# PtS (P4_2/mmc): steering its band gap with the biaxial strain in the (001) plane

Calculations with PBE0@PBE in GPAW 26.7.0 are used to find the biaxial strain in the (001) plane at which the band gap of PtS (P4_2/mmc) comes to 2.245 eV, within 0.007 eV. Before these calculations, the crystal structures were relaxed with PBEsol. The available runs cover -0.75, 0, +0.75 and +1.5 % and nothing in between.

The first run, at 0 %, gives 2.301 eV.

That is too high, and a single run does not show which way to go, so a second run follows at -0.75 %. It gives 2.248 eV.

With the target reached within the tolerance, no further runs are needed. In total the search took two runs.